## Tuning the band gap of LiZnN (half-Heusler) by biaxial strain in the (110) plane

The target is a band gap of 0.744 eV for LiZnN (half-Heusler), with a tolerance of 0.010 eV. We vary the biaxial strain in the (110) plane and compute each setting with PBE+D3 in SIESTA. The setup permits runs at -0.8, 0, +0.8 and +1.6 %. No intermediate or further settings enter the calculation.

Starting at 0 %, we find 0.716 eV. We are below the target and do not yet know the direction, so we probe -0.8 %. The result is 0.750 eV. The result meets the target of 0.744 eV within the tolerance, so the search stops here.